A target basal-plane lattice thermal conductivity at 300 K among crystals that contain bismuth

PBEsol calculations in VASP 6.6.1 are run on 11 crystals that contain bismuth, one at a time, until one shows a basal-plane lattice thermal conductivity at 300 K of 1.8 W/(m K) within 0.2 W/(m K). Known Debye temperatures from earlier calculations, one per candidate:

| candidate | structure | elastic Debye temperature (K) |
|---|---|---|
| LuBi2BrO4 | P4/mmm | 282.1 |
| BaMg2Bi2 | P-3m1 | 198.2 |
| Ga2InBi2As | I-4m2 | 177.7 |
| TlBiTe2 | R-3m | 163.2 |
| TlBiS2 | R-3m | 201.9 |
| NaLi2LaBi2 | P-3m1 | 238.6 |
| CaMg2Bi2 | P-3m1 | 219.1 |
| RbBiSe2 | R-3m | 191.2 |
| LuBi2IO4 | P4/mmm | 276.4 |
| SrMg2Bi2 | P-3m1 | 209.6 |
| BaLiBi | P-6m2 | 187.5 |

Among crystals that contain bismuth, a higher Debye temperature has mostly gone with a higher basal-plane lattice thermal conductivity at 300 K in earlier results, and the search uses this.

CaMg2Bi2 is calculated first and gives 3.7 W/(m K). The result lies above the target. A crystal with a lower Debye temperature comes next, RbBiSe2 (191.2 K), and gives 1.8 W/(m K). That matches the target of 1.8 W/(m K), and the search among the crystals stops here.